SnPbO2 (P4/nmm): setting the minimum direct gap by number of layers

Calculations in CP2K with revPBE+D3(BJ) are used here. They should find the number of layers at which SnPbO2 (P4/nmm) reaches a minimum direct gap of 2.821 eV, within 0.040 eV. Each run must use one of the listed settings. These are 1, 2, 3 and 4 layers.

First try: 3 layers. This gives 2.031 eV.

That is too low. One run does not show which way to go. So a second run follows at 4 layers. It gives 1.984 eV.

This step made things worse. A run on the other side, at 1 layer, gives 2.833 eV.

This is within the tolerance. The search ends.